This search looks for a crystal with a Fermi velocity of 3.436 ×10⁵ m/s, within 0.200 ×10⁵ m/s, among 8 crystals of space group P3m1 that contain palladium. Each candidate in turn gets an r2SCAN calculation in VASP. All calculations use structures relaxed beforehand with PBE. Below, each candidate appears with its known mean atomic mass.

| candidate | mean atomic mass (u) |
|---|---|
| CoPdGe | 79.33 |
| CoPd | 82.68 |
| CoNiPd | 74.68 |
| InCuPd | 94.93 |
| FePdPt | 119.12 |
| InPdSn | 113.32 |
| CoCuPd | 76.30 |
| CoPdPt | 120.14 |

The search draws on earlier results for crystals of space group P3m1 that contain palladium, which show that a higher mean atomic mass mostly comes with a higher Fermi velocity.

A calculation on InCuPd opens the search and returns 8.861 ×10⁵ m/s.

This is too high, so the next candidate has a lower mean atomic mass: CoNiPd, at 74.68 u. It gives 3.338 ×10⁵ m/s.

This meets the target of 3.436 ×10⁵ m/s, and the search stops after two runs.